For Sc2AlIn2N5 (R3m), the strain along [0001] under uniaxial stress is varied until the mean nearest-neighbour distance reaches 2.206 Å within 0.001 Å. Each run is a PET-OMAD-S calculation in UPET. At present, the runs are limited to -2.25, -1.5, -0.75 and 0 %.

At 0 %, the starting run gives 2.212 Å.

The value so far is too high. Since stretching a crystal usually moves its atoms apart, the next run uses -0.75 %, which gives 2.209 Å.

Following a straight line through the last two points, the target should be reached near -1.50 %. At -1.5 %, the closest available setting, the result is 2.206 Å.

Since this lies within the tolerance of the target, no further runs are needed.